Calculations with r2SCAN in VASP 6.6.1 are used to determine the biaxial strain in the (001) plane at which Sr2ZrSnO6 (I4/m) reaches a minimum direct gap of 4.868 eV, allowing a deviation of 0.010 eV. Calculations are available only at -0.75, 0, +0.75 and +1.5 %, so the answer can be given only in terms of these settings.

A first calculation at +1.5 % gives a value of 4.660 eV. The opening run used a setting at the limit of the range, and its value turned out to be too low. This left only one side of the range open, so the search moved on to 0 %, where the value was 4.804 eV.

The last two runs, joined by a straight line, suggest that the target lies at about -0.67 %. The next run therefore uses -0.75 %, the nearest setting available, and gives 4.875 eV. No further calculation is required, as this result already lies within the tolerance.